Here we search for the biaxial strain in the (100) plane that gives Mg2GeSnO6 (Cm) a minimum direct gap of 0.674 eV, within 0.008 eV. Each run is a calculation with PBEsol in GPAW 26.7.0. One practical point before we go on: calculations can be done only at -1.6, -0.8, 0, +0.8 and +1.6 %.

Our first run is at +0.8 %. It gives 0.552 eV. The result is too low, but a single run does not show which way to move. A second run at -0.8 % gives 0.635 eV. The linear estimate from the last two runs is about -1.55 %. The closest setting we can use is -1.6 %, which gives 0.672 eV. This falls within the tolerance, so the search is finished.